Using SevenNet-l3i5 in SevenNet, I search for the pressure that gives Rb3SbBr6 (Fm-3m) a mean nearest-neighbour distance of 3.09 Å, with a tolerance of 0.01 Å. The workflow only runs at a fixed set of settings, so I can choose among 0, 1.5, 3 and 6 GPa and no other values.

At 0 GPa, the first calculation yields 3.15 Å. So far the result has been too high. Pressure usually brings the atoms closer together, which is why I chose 3 GPa for the next run. The result was 3.03 Å. A linear estimate from the last two runs puts the target near 1.5 GPa, so I run at 1.5 GPa, the closest setting available. It gives 3.08 Å. That is within the tolerance, so the search stops here.